The aim was to find which of 14 crystals that contain hafnium had an effective electron mass of 0.70 mₑ, within 0.04 mₑ. The effective electron mass was calculated for one candidate at a time with PBEsol in SIESTA 5.4.2. Before these calculations, the structures had been relaxed with PBE.

The table below lists the band gap of each candidate, taken from earlier calculations.

<table>
<tr><th>candidate</th><th>structure</th><th>band gap (eV)</th></tr>
<tr><td>BaSr2Hf4PbO12</td><td>I4/mmm</td><td>3.34</td></tr>
<tr><td>Hf3TiO8</td><td>I-42m</td><td>3.33</td></tr>
<tr><td>RbLaHf2O6</td><td>Amm2</td><td>3.34</td></tr>
<tr><td>SrLiLaHf3O9</td><td>P3m1</td><td>3.39</td></tr>
<tr><td>Hf2Si3C5</td><td>P3m1</td><td>0.96</td></tr>
<tr><td>NaHf2BiO6</td><td>P4mm</td><td>2.59</td></tr>
<tr><td>Hf3Ge3N8</td><td>P-6</td><td>1.28</td></tr>
<tr><td>HfSnPb2O6</td><td>R3m</td><td>2.84</td></tr>
<tr><td>Ba4ZrHf2TiO12</td><td>I4mm</td><td>2.56</td></tr>
<tr><td>Zr3HfO8</td><td>Amm2</td><td>4.04</td></tr>
<tr><td>Zr3Hf2O10</td><td>C2/m</td><td>3.29</td></tr>
<tr><td>Hf2GeN4</td><td>Pm</td><td>1.24</td></tr>
<tr><td>Hf2Si3PbN8</td><td>Pm</td><td>0.77</td></tr>
<tr><td>HfO2</td><td>Pnma</td><td>4.62</td></tr>
</table>

Earlier results for crystals that contain hafnium showed that those with a larger band gap mostly had a larger effective electron mass. This guided the choice of candidates. The search began with Hf3Ge3N8, which gave 0.32 mₑ. Being too low, the result pointed to a larger band gap. Ba4ZrHf2TiO12 (2.56 eV) was calculated next and gave 0.68 mₑ. This was the crystal that was sought, and the search stopped after two runs.